The question addressed is which share of Al replaced by Ti gives AlN (rock salt) a volume per atom of 9.49 Å³ to within 0.07 Å³. The answer comes from a series of r2SCAN calculations in VASP. Runs are possible only at the following settings: 0, 25, 50, 75 and 100 %.

A first calculation at 75 % yields 9.30 Å³.

Because the result is too low and one run cannot tell which way to go, 100 % is tried as a second setting, giving 9.53 Å³.

Since the result falls inside the tolerance, the search is complete after two runs.

An interpolation between the calculated points places the exact value of 9.49 Å³ at about 95.7 %.